### InBSbN (R3m): setting the volume per atom by changing the strain along [11-20] under uniaxial stress

For InBSbN (R3m), the strain along [11-20] under uniaxial stress is changed until the volume per atom is 16.954 Å³, within 0.010 Å³. All runs are done with PBEsol in the unnamed plane-wave code. Only the values -1.5, -0.75, 0, +0.75 and +1.5 % can be sampled in the calculations.

A first run at 0 % yields 17.085 Å³. The value so far is too high. We know that stretching a crystal usually gives it more volume. The next run therefore used −0.75 %. It gave 17.018 Å³. A straight line through the last two runs reaches the target at about −1.47 %. The nearest available setting is −1.5 %, which gives 16.947 Å³. This result lies close enough to the target of 16.954 Å³. The search stops after three runs.